Search over pressure for a given lattice parameter c of HgPbSe2 (R-3m)

The question addressed here is at which pressure the lattice parameter c of HgPbSe2 (R-3m) comes to 20.74 Å, allowing a deviation of 0.04 Å. Calculations with LAK, run in VASP, are used to answer it. Because runs are possible only at 0, 1.5, 3 and 6 GPa, any setting outside this list lies beyond what the data set can address.

A first calculation at 0 GPa returns 20.95 Å.

The result up to here was too high. Given that pressure usually shortens the lattice parameters, the appropriate next setting was 1.5 GPa, and it gave 20.74 Å. This meets the target of 20.74 Å within the tolerance, and the search stopped after two runs in total.